Calculations with PBEsol in VASP are used to find at which pressure the volume per atom of BaTiO3 (P4mm) comes to 12.60 Å³, within 0.03 Å³. Runs are possible only at 0, 2, 4 and 8 GPa.

First run: 0 GPa, giving 12.81 Å³.

The value so far is too high. Since pressure lowers the volume per atom, the next setting is 2 GPa. It gives 12.62 Å³.

This value is within the tolerance of the target. The search took two runs in total.